I look for the biaxial strain in the (010) plane at which the volume per atom of HfTiV2O8 (Cmm2) comes to 10.160 Å³, within 0.040 Å³, using PBEsol in VASP. Runs were possible only at -2, -1, 0, +1 and +2 %, so the answer is limited to these settings.

At +1 %, the first result is 10.691 Å³. The value so far is too high. Since stretching a crystal usually gives it more volume, I moved to 0 %, which gave 10.507 Å³. The last two runs, joined by a straight line, point to about −1.9 %. I take −2 % as the nearest setting and obtain 10.155 Å³. That is close enough to the target of 10.160 Å³, and the search ends here.